My goal was to find, among 13 films with (11-20) faces, one whose electron affinity comes to 2.54 eV within 0.10 eV. I ran PBE calculations in GPAW 26.7.0 for one candidate at a time. From earlier calculations, the band gap of each candidate is already known:

\begin{tabular}{lrrr}
\hline
candidate & crystal structure & film & band gap (eV) \\
\hline
NaHClF(11-20) & R3m & 4.1 Å & 5.303 \\
MgCd3Te2Se2(11-20) & P3m1 & 4.5 Å & 2.332 \\
NaYF4(11-20) & R-3m & 3.9 Å & 6.619 \\
CuAgBr2(11-20) & R3m & 4.2 Å & 1.311 \\
SnPbTeSe(11-20) & R3m & 8.9 Å & 0.820 \\
CaIF(11-20) & P6\_3/mmc & 8.3 Å & 3.606 \\
MgZnCdO3(11-20) & P3m1 & 8.4 Å & 1.114 \\
Al2BiAs(11-20) & P3m1 & 6.4 Å & 0.299 \\
InN(11-20) & wurtzite & 10.7 Å & 0.342 \\
WO3(11-20) & P6/mmm & 8.7 Å & 0.703 \\
InAuTe2(11-20) & P3m1 & 9.3 Å & 0.910 \\
ZnCd2SeS2(11-20) & P3m1 & 6.2 Å & 1.758 \\
ZnCdSe2(11-20) & P3m1 & 8.4 Å & 1.720 \\
\hline
\end{tabular}

I chose with one rule in mind: for films with (11-20) faces, earlier results show the band gap and the electron affinity mostly move in opposite directions, so a larger band gap points to a smaller electron affinity.

I began with ZnCd2SeS2(11-20) and found an electron affinity of 4.08 eV.

The result exceeded the target, and a candidate with a larger band gap was chosen, CaIF(11-20) at 3.606 eV. This gave 2.19 eV.

Too low. Next I took MgCd3Te2Se2(11-20), whose band gap is smaller (2.332 eV), and got 3.45 eV.

After three runs, I have to stop the search without a match. Going by the results so far and the rule I used to pick candidates, the crystal we want should have a band gap between 2.332 eV and 3.606 eV, but none of the candidates I haven't tried yet falls in that range. The closest I got was CaIF(11-20)'s, at 2.19 eV.